**Finding the biaxial strain in the (110) plane at which W (bcc) reaches a target volume per atom**

We sought the biaxial strain in the (110) plane at which the volume per atom of W (bcc) reaches 16.34 Å³, within 0.02 Å³, using PW91 calculations in VASP. Only the settings 0, +0.75, +1.5 and +2.25 % are accessible in the present set of runs.

Our initial setting of 0 % gives 16.07 Å³.

At this stage the result was too low. It is known that stretching a crystal usually gives it more volume, so +1.5 % was chosen next, giving 16.34 Å³. Since this result is within the tolerance, no further runs were needed. In total, the search took two runs.